Calculations with PBE+D4 in VASP are used to identify which of 14 crystals that contain magnesium has a band gap of 4.3 eV, within 0.2 eV. The candidates are treated one at a time. The calculations were performed on structures relaxed beforehand with PBEsol.

The mean atomic mass of each candidate is already known and is listed below.

\begin{tabular}{lr}
\hline
candidate & mean atomic mass (u) \\
\hline
MgCdTe2 (P3m1) & 98 \\
MgCdSeS (R3m) & 62 \\
MgZn4Te2Se3 (R3m) & 78 \\
MgSe (wurtzite) & 52 \\
CaMgSiCO6 (R3) & 20 \\
Mg2CdAg (Heusler) & 67 \\
MgZnCd2Hg2O6 (Cm) & 68 \\
MgCd3Te4 (Cmmm) & 109 \\
MgZn6CdO8 (Cm) & 41 \\
CaMgSi2O6 (R-3) & 22 \\
MgZn3S4 (Pm) & 44 \\
MgZn3Cd2O6 (Cm) & 45 \\
MgCdTe2 (R3m) & 98 \\
MgZnCd2O4 (Pm) & 47 \\
\hline
\end{tabular}

In earlier results for crystals that contain magnesium, the mean atomic mass and the band gap mostly move in opposite directions: a higher mean atomic mass goes with a smaller band gap. This is used to select candidates. The search begins with MgCd3Te4, which gives 0.0 eV. This is too low, so a crystal with a lower mean atomic mass is taken next: MgZn3S4, whose mean atomic mass is 44 u. It gives 2.4 eV. With the value too low, CaMgSiCO6 is chosen next for its lower mean atomic mass of 20 u. Its result is 4.2 eV. This identifies the crystal sought, after three runs.